# Solution: a crystal among crystals of space group P-6m2 that contain selenium with a set minimum direct gap

The task is to find, among 10 crystals of space group P-6m2 that contain selenium, one whose minimum direct gap is 0.73 eV to within 0.04 eV. Each candidate is calculated separately with r2SCAN+D3(BJ) in GPAW 26.7.0.

The mean nearest-neighbour distance of the candidates, from earlier calculations, is as follows.

```
candidate,mean nearest-neighbour distance (Å)
ZnSnTeSe,2.640
GaSe,2.445
In2TeSe,2.733
WMoSe4,2.526
WMoSe2S2,2.466
InSe,2.640
WSeS,2.458
Al2SeS,2.377
Ga2SeS,2.397
Al2TeSe,2.545
```

Among crystals of space group P-6m2 that contain selenium, a larger mean nearest-neighbour distance mostly goes with a smaller minimum direct gap, according to earlier results. We use this to choose the next candidate.

Our first choice is GaSe, and its minimum direct gap is 1.45 eV. This is too high, so the next candidate should have a larger mean nearest-neighbour distance: Al2TeSe, with 2.545 Å. It gives 1.70 eV. With Al2TeSe, the value moved away from the target instead of towards it. This shows that the mean nearest-neighbour distance does not settle the matter alone, and the search continues. Since the value is too high, we choose In2TeSe, whose mean nearest-neighbour distance is larger, at 2.733 Å. Its result is 0.42 eV. To bring the value up, we pick a crystal whose mean nearest-neighbour distance is smaller: ZnSnTeSe, at 2.640 Å. The result is 0.74 eV. This crystal meets the target of 0.73 eV within the tolerance, so it is the one we wanted.